Which of 8 crystals that contain lanthanum has a mean nearest-neighbour distance of 3.1771 Å, within 0.0300 Å? We calculate the mean nearest-neighbour distance with PBEsol in VASP, one candidate at a time.

The table below gives the known mean atomic mass of each candidate.

```
candidate          mean atomic mass (u)
NaLaSe2 (R-3m)                       80
La2CuP2Se (P-6m2)                    80
LaFe3Si2 (P6/mmm)                    60
LaZn (CsCl type)                    102
La2TiCuO6 (Fm-3m)                    49
CaLaIn2 (I4/mmm)                    102
La2MnNiS6 (Fm-3m)                    58
La2O3 (R-3)                          65
```

Earlier calculations on crystals that contain lanthanum reveal a trend: the crystals with a higher mean atomic mass mostly show a larger mean nearest-neighbour distance as well. The search follows this trend.

A first calculation, for La2O3, returns 2.3695 Å. We are below the target and move to LaZn, whose mean atomic mass of 102 u is higher. This gives 3.1938 Å. This is the crystal the search looks for, and the search ends after two runs.